**On the biaxial strain in the (10-10) plane required for a chosen Fermi velocity in Ti2SiC (R-3m)**

The task is to determine the biaxial strain in the (10-10) plane that brings the Fermi velocity of Ti2SiC (R-3m) to 3.673 ×10⁵ m/s ± 0.010 ×10⁵ m/s, by calculations with RPBE in SIESTA. The accessible settings are limited to -0.75, 0, +0.75 and +1.5 %.

At 0 %, the starting point, the result is 3.874 ×10⁵ m/s.

Since the value is too high and one run cannot indicate the direction, +1.5 % is tried next and gives 3.668 ×10⁵ m/s.

This meets the tolerance. The search is complete.

For exactly 3.673 ×10⁵ m/s, interpolation between the runs suggests a setting of about +1.464 %.